For Pd (fcc), we look for the share of Pd replaced by Au that brings the Poisson's ratio to 0.4009, within 0.0020. Each run uses EAM in LAMMPS. Here the calculations cover 0, 25, 50, 75 and 100 % and no other settings.

We start at 25 % and get 0.3941.

We're below the target, but with a single run we can't tell which direction helps. So we run at 0 % and get 0.3831.

If we draw a straight line through the last two points, it reaches the target near 40 %. We run the closest available setting, 50 %, and get 0.4007.

Close enough: the result sits within the tolerance, so the search ends here.